Pressure as a means to set the lattice parameter a of WMoO6 (P4/mmm)

At which pressure does the lattice parameter a of WMoO6 (P4/mmm) reach 3.768 Å, within 0.003 Å? We answer this with PBE calculations in GPAW. Calculations are available only at 0, 2.5, 5, 7.5 and 10 GPa.

The run at 2.5 GPa returns 3.807 Å.

The result so far is too high. Given that pressure usually shortens the lattice parameters, 7.5 GPa is run next and yields 3.780 Å.

A straight line through the last two runs reaches the target at about 9.7 GPa. The nearest available setting, 10 GPa, gives 3.768 Å.

This satisfies the tolerance, and the search is complete after three runs.